# ZnO (wurtzite): finding the biaxial strain in the (0001) plane for a given volume per atom

The volume per atom of ZnO (wurtzite) is to be brought to 12.31 Å³, within 0.01 Å³, by choosing the biaxial strain in the (0001) plane. Each run is a SevenNet-0 calculation in SevenNet. Restrict the search to -0.75, 0, +0.75 and +1.5 %, since these are the only settings at which runs can be carried out.

The first run, at 0 %, gives 12.41 Å³. The value so far is too high. Since stretching a crystal usually gives it more volume, the next setting to try is -0.75 %, which gives 12.31 Å³. This is within the tolerance of the target, so the search ends here.